**Searching crystals that contain antimony for a target Debye temperature**

Target: a Debye temperature of 233.9 K, tolerance 5.0 K, among 9 crystals that contain antimony. The calculations use PET-OMAD-S in UPET and treat one candidate at a time. The table lists the mean nearest-neighbour distance of every candidate, taken from earlier calculations.

```
candidate	structure	mean nearest-neighbour distance (Å)
Ga4SbAs2N	Pmm2	2.322
YScSb2	P4/mmm	2.987
AlGa3In2Sb6	P31m	2.676
GaSb	zinc blende	2.646
Ga3SbAsP	P3m1	2.433
Ag6SbPS6	R3	2.362
LaAuBiSb	Pmm2	3.079
B4Sb2AsP	R3m	2.070
Mg3Sb2	P-3m1	2.872
```

The choice follows a trend seen in earlier results for crystals that contain antimony. Those with a larger mean nearest-neighbour distance mostly have a lower Debye temperature.

The first calculation treats Ga4SbAs2N and yields 301.1 K.

That is too high, so the next candidate has a larger mean nearest-neighbour distance: Ga3SbAsP, at 2.433 Å. It gives 298.2 K.

The result exceeds the target. We move to a larger mean nearest-neighbour distance and pick GaSb (2.646 Å), which gives 234.4 K.

The value falls within the tolerance, which makes this the crystal the search looks for.